For 11 crystals of two elements, the maximum zone-centre phonon frequency without LO shift is calculated with PBE in Quantum ESPRESSO, candidate by candidate, until one reaches 522.20 cm⁻¹ within 20.00 cm⁻¹.

The table below collects the volume per atom of all candidates, as obtained in earlier calculations.

```
candidate         volume per atom (Å³)
NaBr (rock salt)                  27.5
MnNi (P4/mmm)                     12.4
ZrTi2 (P6/mmm)                    19.4
NbN (WC type)                     10.9
ZrHf (CsCl type)                  22.5
MgSe (wurtzite)                   26.9
RbCl (CsCl type)                  32.0
MoP (WC type)                     14.5
LaBr3 (P6_3/m)                    32.3
AgPb (CsCl type)                  24.5
SiO2 (fluorite)                    8.0
```

Earlier results for crystals of two elements show that those with a larger volume per atom mostly have a lower maximum zone-centre phonon frequency without LO shift. The search uses this to choose the next candidate. The search starts with SiO2, which gives 605.58 cm⁻¹. To lower the result, the search moves to a larger volume per atom, choosing MnNi (12.4 Å³). Its result is 246.29 cm⁻¹. A straight line through the last two results puts the target at a volume per atom of about 9.0 Å³. Of the remaining candidates, NbN comes nearest, at 10.9 Å³, and gives 520.43 cm⁻¹. With this value inside the tolerance, the crystal is the one sought, and the workflow finishes after three runs.